CsCdIF2 (Pmmm): biaxial strain in the (001) plane needed for a given in-plane stress

Target: an in-plane stress of -0.62 GPa (within 0.06 GPa) for CsCdIF2 (Pmmm). The biaxial strain in the (001) plane is varied and each setting is calculated with PET-OMat-S in UPET. Calculations are available only at -1, -0.5, +0.5 and +1 %.

Starting at -0.5 %, the run gives -0.28 GPa. The last result is too high. As more stretching needs more tensile stress, the next candidate is -1 %, whose run gives -0.59 GPa. The result lies within the tolerance, and the search stops here.